For HfO2 (P2_1/c), we look for the biaxial strain in the (010) plane that gives a mean nearest-neighbour distance of 2.0852 Å within 0.0004 Å. The mean nearest-neighbour distance is calculated with PBE, using the unnamed code. The available settings are -4.5, -3, -1.5 and 0 %. Values between them cannot be run.

Starting at 0 %, the calculation gives 2.0865 Å. The next run uses -3 % and gives 2.0716 Å. This choice follows from two facts: the value so far is too high, and stretching a crystal usually moves its atoms apart. Between -3 % and 0 % the result passes the target. The run at -1.5 %, inside this range, gives 2.0854 Å. The value is close enough to the target of 2.0852 Å, so no further run is needed. Interpolated between the runs, the setting that gives exactly 2.0852 Å is about -1.52 %.